Crystals of space group P4/mmm: screening by maximum zone-centre phonon frequency without LO shift

Among 10 crystals of space group P4/mmm, one with a maximum zone-centre phonon frequency without LO shift of 826 cm⁻¹ within 30 cm⁻¹ is sought. PBE calculations in GPAW treat one candidate at a time. Known mean nearest-neighbour distance of the candidates, from earlier calculations:

\begin{tabular}{lr}
\hline
candidate & mean nearest-neighbour distance (Å) \\
\hline
TiGe2SnO6 & 2.1231 \\
NaAgCl2 & 2.8116 \\
Cd2SeS & 2.8059 \\
Al2CuRu & 2.5896 \\
NbCu & 2.7603 \\
TaW2Mo & 2.7763 \\
AlTlH4 & 1.9123 \\
Zn2GaNi3 & 2.5096 \\
TiTaC2 & 2.2042 \\
Ge2SeS & 2.7741 \\
\hline
\end{tabular}

Among crystals of space group P4/mmm, a larger mean nearest-neighbour distance has mostly gone with a lower maximum zone-centre phonon frequency without LO shift in earlier results. The choice of the next candidate relies on this, within crystals of space group P4/mmm only.

AlTlH4 comes first and gives 1658 cm⁻¹.

Too high: the search moves to a larger mean nearest-neighbour distance, choosing Zn2GaNi3 (2.5096 Å). The result is 236 cm⁻¹.

By linear estimate from the last two results, the target lies near a mean nearest-neighbour distance of 2.2618 Å. The closest remaining candidate, TiTaC2 at 2.2042 Å, gives 623 cm⁻¹.

A straight line through the last two results puts the target at a mean nearest-neighbour distance of about 2.0440 Å. TiGe2SnO6 comes nearest among those left (2.1231 Å) and gives 817 cm⁻¹.

With this result the crystal meets the target of 826 cm⁻¹, after four runs in all.